The question here is at which pressure the minimum optical phonon frequency of IrO2 (rutile) reaches 131.55 cm⁻¹, within 2.00 cm⁻¹. Calculations with PET-OMAD-S in UPET 0.3.1 answer it. Since the calculations can only be done at 0, 3, 6, 9 and 12 GPa, the question really comes down to which of these settings gets closest.

Starting at 0 GPa, the value is 170.03 cm⁻¹. Starting at an extreme setting has a useful consequence here: the value was too high, so every remaining candidate lies on the same side. The next run used 6 GPa and returned 144.70 cm⁻¹.

From the last two runs, a linear estimate gives about 9.1 GPa. Taking the nearest available setting, 9 GPa, the result is 136.55 cm⁻¹. A straight line through the last two runs reaches the target at about 10.8 GPa. The nearest setting available is 12 GPa, which gives 132.00 cm⁻¹. That is within the tolerance, so the search stops here.